Suppose we want the mean nearest-neighbour distance of SnPbO3 (cubic perovskite) to be 2.2246 Å, within 0.0020 Å. At which pressure does this happen? We find out through calculations with PBE, run in Quantum ESPRESSO 7.5. Only 0, 2, 4 and 8 GPa are available as settings for the runs, and any answer must be chosen from among them.

To get started, we calculate at 4 GPa and obtain 2.2141 Å. With a value that is too low, we can use what physics tells us to pick the next setting. In this case pressure usually brings the atoms closer together, which points toward 0 GPa, and that setting gives 2.2331 Å. From a linear estimate based on the latest two runs, the target should be reached at about 1.8 GPa. We choose 2 GPa as the nearest setting and obtain 2.2234 Å. The result lies within the tolerance, which means the search is finished. Reaching 2.2246 Å took three runs.